The mean nearest-neighbour distance of B4C (Cm) is to be brought to 1.7839 Å (tolerance 0.0080 Å) by varying the share of C replaced by Ge. Each run uses MACE-MPA-0 in MACE. Available settings for the runs: 0, 33.3, 66.7 and 100 %. No other values can be run.

The first calculation, at 33.3 %, yields 1.6596 Å. Result too low, direction unknown from one point. Run at 66.7 % gives 1.6994 Å. Not yet far enough. Continuing in the same direction to 100 % gives 1.7874 Å. The target was 1.7839 Å, and this result is within tolerance. Done.

Runs, in chronological order:

| share replaced (%) | mean nearest-neighbour distance (Å) |
|---|---|
| 33.3 | 1.6596 |
| 66.7 | 1.6994 |
| 100 | 1.7874 |